Here is how I found the pressure at which BN (P6_3/mmc) has a band gap of 2.9 eV, to within 0.1 eV. All runs were done with GFN1-xTB in tblite 0.8.0. I should add that I can only run the calculations at 0, 1, 2 and 4 GPa and at nothing in between.

I started at 0 GPa and got 3.3 eV.
With the first run at the very end of the range and its value too high, there was just one direction left to go. 1 GPa came next and gave 3.1 eV.
Drawing a straight line through the last two results puts the target at roughly 2.0 GPa. The closest setting I could use was 2 GPa, and there the result was 2.9 eV.
Since this lies within the tolerance, the search was complete after three runs.